Which of 9 crystals that contain nitrogen has a density of 2.99 g/cm³, within 0.40 g/cm³? The density is calculated with BLYP in VASP 6.6.1, one candidate at a time. The candidates and their known mean atomic masses:

| candidate | structure | mean atomic mass (u) |
|---|---|---|
| TaN | NiAs type | 97.5 |
| AlN | rock salt | 20.5 |
| TaN | zinc blende | 97.5 |
| TaN | rock salt | 97.5 |
| Si3N4 | P-43m | 20.0 |
| TaN | WC type | 97.5 |
| AlN | wurtzite | 20.5 |
| GaN | zinc blende | 41.9 |
| PbHNO4 | P1 | 40.9 |

Among crystals that contain nitrogen, earlier results link a higher mean atomic mass to a higher density in most cases. The search uses this. The search starts with PbHNO4, which gives 4.53 g/cm³. A lower mean atomic mass should lower the result, so AlN (rock salt) (20.5 u) follows and gives 3.97 g/cm³. Too high, so the search moves to a lower mean atomic mass and takes Si3N4 (20.0 u), which yields 3.23 g/cm³. This crystal is the one sought, and the search ends.